## Which of the films that contain oxygen reaches the wanted electron affinity

Which of 12 films that contain oxygen has an electron affinity of 4.022 eV, within 0.200 eV? The candidates were calculated one at a time with PBE in VASP to answer this. Before these calculations, all structures were relaxed with LDA. For each candidate, the band gap is already known from previous calculations and is shown below.

| candidate | crystal structure | film | band gap (eV) |
|---|---|---|---|
| TiSiO4(010) | Cmmm | 6.2 Å | 1.5 |
| Ti3S2O4(001) | – | 9 Å, S at the surface | 0.5 |
| HfTiO4(100) | I-4m2 | 3.9 Å | 3.8 |
| AlGaO3(001) | C2/m | 11.0 Å | 1.7 |
| NaCNO(11-20) | R3m | 5.2 Å | 4.4 |
| Sc2TiSiO7(010) | Cm | 8.6 Å | 4.0 |
| LiNbO3(11-20) | R3c | 10.1 Å | 3.2 |
| SnSiO4(010) | Cmmm | 15.9 Å | 1.7 |
| ZrO2(010) | P2_1/c | 10.4 Å | 1.9 |
| Ta2O5(110) | Cmmm | 11.0 Å | 2.5 |
| Mg3Cd2O5(110) | – | 8 Å, Cd at the surface | 1.0 |
| MgGeO3(11-20) | R-3 | 4.9 Å | 2.8 |

Earlier results for films that contain oxygen show that those with a larger band gap mostly have a smaller electron affinity, and this guided the choice of candidates.

The first candidate is Mg3Cd2O5(110), whose electron affinity comes out as 4.272 eV.

Being too high, the result leads to TiSiO4(010), a candidate with a larger band gap of 1.5 eV. Its calculation gives 6.213 eV.

With TiSiO4(010), the value moves away from the target rather than toward it, so the band gap cannot be the whole story. The search therefore continues. To bring the value down, the search moves to a larger band gap and takes LiNbO3(11-20) (3.2 eV), which gives 3.779 eV.

A linear estimate from the two latest results places the target near a band gap of 3.0 eV, so MgGeO3(11-20), whose band gap of 2.8 eV is the closest among those remaining, is next. It gives 4.009 eV.

That matches 4.022 eV within the tolerance, so this crystal is the one being looked for.